The task was to find which of 11 crystals that contain silicon had a formation energy of -0.41 eV/atom, within 0.03 eV/atom. The formation energy was calculated with PET-OMAD-S in UPET 0.3.1 for one candidate at a time.

For each candidate, the mean nearest-neighbour distance was known from earlier calculations. The values were as follows.

| candidate | structure | mean nearest-neighbour distance (Å) |
|---|---|---|
| MgSiP2 | I-42d | 2.322 |
| Si10SnC | C222 | 2.197 |
| TiTaSi4 | F222 | 2.531 |
| HfNbSi4 | F222 | 2.588 |
| NaInSi | P4/nmm | 2.871 |
| Si4GeSnP8 | Pm | 2.277 |
| SiC | WC type | 2.079 |
| Si7GeSn2 | R3m | 2.397 |
| ZrTaW2Si8 | C222 | 2.548 |
| Nb5Si3 | P6_3/mcm | 2.594 |
| ZrHfTi2Si2Ge2 | Pm | 2.560 |

Among crystals that contain silicon, a larger mean nearest-neighbour distance had mostly come with a lower formation energy in earlier results, so this trend was followed when picking candidates.

I started with ZrHfTi2Si2Ge2, which gave -0.82 eV/atom.

This was too low, so a crystal with a smaller mean nearest-neighbour distance was chosen next: MgSiP2, whose mean nearest-neighbour distance was 2.322 Å. It gave -0.41 eV/atom.

This matched the target of -0.41 eV/atom, and the search was stopped.